At which share of As replaced by P does the lattice parameter b of AlAs (wurtzite) come to 6.9120 Å, to within 0.0100 Å? This question is addressed through PBEsol calculations carried out in GPAW 26.7.0. Only the settings 0, 25, 50, 75 and 100 % are open to calculation in the present work.

The initial run was made at 0 % and produced 6.9425 Å. The first run used the setting at one end of the range, and its value came out too high. That leaves only the settings on one side, so 50 % is tried next. It gives 6.8151 Å.

The target is bracketed by the runs at 0 % and 50 %. An intermediate setting, 25 %, gives 6.8782 Å. Although the target of 6.9120 Å lies between the results of the neighbouring settings 0 % and 25 %, neither result is within the tolerance, and the search concludes here. The closest is 0 %, with 6.9425 Å. A linear estimate between the two results puts the target near 12 %.

All of the runs discussed in this section are collected below in chronological order.

| share replaced (%) | b (Å) |
|---|---|
| 0 | 6.9425 |
| 50 | 6.8151 |
| 25 | 6.8782 |